The task is to find a biaxial strain in the (001) plane for TiSiO4 (Cmmm). At that biaxial strain in the (001) plane, the density should be 4.11 g/cm³, within 0.01 g/cm³. Calculations with SevenNet-0 in SevenNet answer this. The settings at which a calculation may be performed are restricted to -0.8, 0, +0.8 and +1.6 %.

At +1.6 %, the first run yields 4.06 g/cm³. So far the result was too low. It is known that stretching a crystal usually lowers its density. That pointed to 0 % as the next setting. The run gave 4.15 g/cm³. The last two runs give a straight line. That line hits the target at roughly +0.71 %. So the next run is at +0.8 %. It yields 4.11 g/cm³. The value is close enough to the target. No further runs are needed.